This section asks what thickness of a film with (100) faces brings the ionisation energy of Sr3SiO (Pnma) to 2.5 eV. A tolerance of 0.1 eV applies, and the calculations use PBEsol in the unnamed plane-wave code. The accessible settings are limited to 3.5, 7.1, 10.6 and 14.1 Å.

The search begins at 7.1 Å, which yields 2.0 eV. The result lies below the target. A single run gives no direction, so the next run is at 14.1 Å. This yields 1.8 eV. The direction of the last step was wrong. The search turns to 3.5 Å, which yields 2.5 eV. This lies within the tolerance of the target, and the search ends.